Control of uniaxial stress in BaSrHf2O6 (P4/mmm) by strain along [010] under uniaxial stress

At which strain along [010] under uniaxial stress does the uniaxial stress of BaSrHf2O6 (P4/mmm) come to 2.5 GPa, within 0.5 GPa? This question is addressed by r2SCAN calculations performed with the unnamed code. The settings considered here are limited to -2, -1, +1 and +2 %.

At −1 %, the first run returns −2.6 GPa. The present value is too low. Because more stretching needs more tensile stress, the appropriate next setting is +2 %, and this yields 5.0 GPa. A linear estimate from the two latest runs gives approximately +1.0 %. Running at the nearest available setting, +1 %, yields 2.5 GPa. The target is reproduced within the tolerance, and the search terminates at this point.